At which pressure does the mean nearest-neighbour distance of NaScHf2O6 (I-42m) reach 2.1258 Å, within 0.0020 Å? PBE calculations in GPAW are used to find out. Calculations are available only at 0, 4, 8 and 16 GPa.

A first calculation at 4 GPa returns 2.1389 Å. The value so far is too high. Since pressure usually brings the atoms closer together, the next run uses 8 GPa, which gives 2.1263 Å. The tolerance is met, and the search concludes.